**Finding the share of Pb replaced by Cd at which CsPbF3 (cubic perovskite) reaches a target volume per atom**

This section determines which share of Pb replaced by Cd brings the volume per atom of CsPbF3 (cubic perovskite) to 19.102 Å³ within 0.200 Å³, using PBEsol in VASP 6.6.1. Calculations are available only at 0, 33.3, 66.7 and 100 %.

At 0 %, the starting point, the value is 22.248 Å³. A value that is too high at the extreme setting of the range leaves only one direction open. The search continued with 33.3 % and obtained 20.663 Å³. From a linear estimate through the last two points, the target lies at about 66 %. The next run therefore uses 66.7 % and gives 19.206 Å³. The result is close enough to 19.102 Å³ to lie within the tolerance, so the search stops here.